# Tuning the volume per atom of TaC (rock salt) by strain along [001] under uniaxial stress

Target: a volume per atom of 11.296 Å³ for TaC (rock salt), to within 0.020 Å³. Variable: strain along [001] under uniaxial stress. Calculations: PBE, CP2K. Calculations are available only at -1.5, 0, +1.5 and +3 %.

An initial calculation at 0 % gives 11.088 Å³. It is known that stretching a crystal usually gives it more volume. As the value so far is too low, the search continued with +1.5 %. The result was 11.217 Å³. A straight line through the last two runs reaches the target at about +2.4 %. The nearest available setting is +3 %, which gives 11.341 Å³. The search ends without a match. Settings +1.5 % and +3 % are neighbours and their results enclose 11.296 Å³, yet both fall outside the tolerance. Closest: +3 %, 11.341 Å³. Interpolated setting for the target: about +2.5 %.